The target is a band gap of 0.61 eV for GaInAsP (P3m1), with a tolerance of 0.01 eV. We vary the strain along [0001] under uniaxial stress and calculate each setting with GLLB-SC in GPAW. We took the structures as relaxed with PBE and did not relax them again. We can run the calculation at -3, -2, -1 and 0 %, and at no other setting.

A first run at 0 % yields 0.55 eV. Since the first run, at the very edge of the range, fell short of the target, the search could only move one way. The run at -1 % followed and returned 0.61 eV. Since this is within the tolerance, we stop here.